Finding the biaxial strain in the (110) plane at which LiCl (rock salt) reaches a target mean nearest-neighbour distance

The task is to find the biaxial strain in the (110) plane at which LiCl (rock salt) has a mean nearest-neighbour distance of 2.5553 Å, to within 0.0030 Å. Calculations with r2SCAN, performed in VASP, provide the answer. Calculations can be carried out only at the following settings: -3, -1.5, 0, +1.5 and +3 %.

At 0 %, the calculation yields 2.5456 Å. It is known that stretching a crystal usually moves its atoms apart. With the present value too low, the search therefore continues with +1.5 %, and the result is 2.5542 Å. This result lies within the tolerance of the target, and the search ends here.